### A search among crystals that contain strontium for a given volume per atom

The question is which of 12 crystals that contain strontium has a volume per atom of 27.02 Å³, within 0.70 Å³. The volume per atom is calculated with PET-OMAD-S in UPET 0.3.1, one candidate at a time.

Already known for each candidate is the mean atomic mass, listed as follows.

```
candidate   structure  mean atomic mass (u)
BaSr        CsCl type                 112.5
SrCuAgGe2       I-4m2                  80.9
SrCaOsH6        F-43m                  36.0
BaSrCd4As4       C2/m                  97.4
BaSrZrTiO6      F-43m                  46.0
SrCaTeS           R3m                  71.8
Sr2ZnWO6       P2_1/c                  52.0
SrSe2C2N2        C2/c                  42.5
SrAgSF         P4/nmm                  61.6
Ba3SrF8         Pm-3m                  54.3
Sr3PbSe4        Pm-3m                  98.2
SrW2PbO8          I-4                  65.9
```

For crystals that contain strontium, earlier results show that a higher mean atomic mass mostly goes with a larger volume per atom, and this guides the choice.

First, BaSrZrTiO6 is calculated, giving 13.20 Å³. The result is too low, which points to a higher mean atomic mass. The next candidate is therefore SrCaTeS, with a mean atomic mass of 71.8 u, and it gives 28.67 Å³. A straight line through the two latest results suggests a mean atomic mass near 69.0 u. The remaining crystal closest to it is SrW2PbO8 (65.9 u), with a result of 14.64 Å³. The results so far, together with the rule that guided the search, place the mean atomic mass of the wanted crystal between 65.9 u and 71.8 u, yet no untried candidate falls in that interval. The closest result, 28.67 Å³, belongs to SrCaTeS, and the search ends here after three runs.